We wanted to find the biaxial strain in the (111) plane at which BaF2 (fluorite) had a density of 5.119 g/cm³, give or take 0.008 g/cm³. For that we ran WC in Quantum ESPRESSO. Only the settings -3, -2, -1 and 0 % are admissible for the calculations.

At −2 %, the starting point, the calculation gave 5.063 g/cm³.

At this point the value was too low. We knew that stretching a crystal usually lowers its density, so we moved to −3 %, which gave 5.119 g/cm³.

This result was close enough to the target of 5.119 g/cm³, and the search ended after two runs.